### Screening crystals of space group P6/mmm by density

There are 15 candidates, all crystals of space group P6/mmm. The goal is a density of 8.282 g/cm³, with a tolerance of 0.200 g/cm³. Calculations use MACE-MPA-0 in MACE, one crystal at a time.

For every candidate, the mean atomic mass is already known:

| candidate | mean atomic mass (u) |
|---|---|
| SrEuAl6Ru4 | 67.1 |
| CaZn2 | 56.9 |
| YSc3B8 | 25.9 |
| LaGa2Rh3 | 97.8 |
| BaHfIr6Si4 | 131.8 |
| SrZrRu6Si4 | 74.8 |
| ScFe5 | 54.0 |
| Ge2Sn | 88.0 |
| ZrRu6Si6 | 66.6 |
| CaLi9Co2 | 18.4 |
| CoNiSn2 | 88.8 |
| In2Ni3Ag | 85.6 |
| GaRu3Ge2 | 86.4 |
| MnCoSn2 | 87.8 |
| CaZn5 | 61.2 |

Earlier results cover crystals of space group P6/mmm. In these, the density is mostly higher where the mean atomic mass is higher. The search uses this as a guide. First up: ScFe5, with a calculated density of 6.601 g/cm³. That is too low. The next candidate has a higher mean atomic mass: SrZrRu6Si4, at 74.8 u. It gives 7.578 g/cm³. By a linear estimate, the target lies near a mean atomic mass of 89.8 u. The next candidate is CoNiSn2 (88.8 u), the closest left. It gives 8.621 g/cm³. A straight line through the last two results puts the target at a mean atomic mass of about 84.2 u. Of the remaining candidates, In2Ni3Ag comes nearest, at 85.6 u. It gives 8.200 g/cm³. This is the crystal that was looked for. The search took four runs.